Target: a density of 2.94 g/cm³ for Mg2PBr (P-6m2), within 0.03 g/cm³. Setting: share of P replaced by As. Method: PET-OMAD-S in UPET. Runs can be done only at 0, 33.3, 66.7 and 100 %, and at no other settings.

Run one is at 66.7 % and comes out at 3.12 g/cm³. That is above the target, and a single run does not show which way to move, so a second run is made at 33.3 %. It gives 2.93 g/cm³.

That falls within tolerance, which finishes the search in two runs. An interpolation between the runs puts the exact value of 2.94 g/cm³ at about 35.1 %.